## Search over biaxial strain in the plane normal to [001] for a target energy above the undeformed crystal of Mo (bcc)

Goal: the biaxial strain in the plane normal to [001] at which the energy above the undeformed crystal of Mo (bcc) reaches 11 meV/atom, within 2 meV/atom. Calculations use r2SCAN in the unnamed plane-wave code. The choice is limited to +0.5, +1, +1.5, +2, +2.5 and +3 %. Runs at other settings are not possible.

At +1 %, the first calculation gives 5 meV/atom. The value so far is too low. It is known that the energy rises as the crystal is deformed further. So the next setting is +1.5 %. It gives 12 meV/atom. This is close enough. The search is complete after two runs.